To find a crystal among 13 crystals that contain tin with a minimum direct gap of 1.349 eV (within 0.070 eV), I calculated candidates one at a time using rev-vdW-DF2 in VASP.

Based on earlier calculations, the candidates have the following volume per atom:

| candidate | structure | volume per atom (Å³) |
|---|---|---|
| PtSn2Se5S | Cm | 24.777 |
| ScSnBiTe4 | R3m | 32.157 |
| SnF4 | I4/mmm | 13.363 |
| SnPbSeC | R3m | 25.885 |
| ZrSn3Se4S4 | P3m1 | 24.467 |
| NbSn2BiO6 | R3 | 17.795 |
| MgSn3O4 | R3m | 17.447 |
| CdSn3O4 | P3m1 | 18.488 |
| ZnGe2SnO4 | Cm | 13.766 |
| CaCdSnO3 | P4mm | 16.343 |
| ZrSn2S6 | P-3m1 | 22.785 |
| PtSn4S10 | P-3m1 | 22.011 |
| PtSnS4 | C2/m | 21.081 |

To pick the next candidate, it helps that earlier results for crystals that contain tin show the minimum direct gap mostly falling as the volume per atom rises: a larger volume per atom tends to mean a smaller minimum direct gap. A first run on PtSn2Se5S yields 0.835 eV. To bring the value up, PtSnS4 is next, as its volume per atom is smaller (21.081 Å³). The result is 1.241 eV. The last two results, joined by a straight line, reach the target at a volume per atom of about 20.098 Å³. So next is CdSn3O4, with 18.488 Å³, giving 0.787 eV. Against expectation, CdSn3O4 lands further from the target, which shows that volume per atom isn't the only factor. With the last result too low, ZnGe2SnO4 follows (volume per atom 13.766 Å³, which is smaller), and it gives 1.356 eV. It falls within the tolerance, so the crystal has been found.